So here's the problem: for AlGaSbAs (P3m1), what strain along [0001] under uniaxial stress gives a transverse strain of -0.16 %, to within 0.03 %? We'll work it out with PET-OMAD-S calculations in UPET 0.3.1. The set of possible runs is limited to -1.6, -0.8, +0.8 and +1.6 %.

The first run, at -0.8 %, gives 0.17 %.

The current value is too high. It is known that a crystal that is stretched in one direction usually shrinks across it. Following that, the next setting is +0.8 %, with a result of -0.16 %. This result is within the tolerance, which ends the search.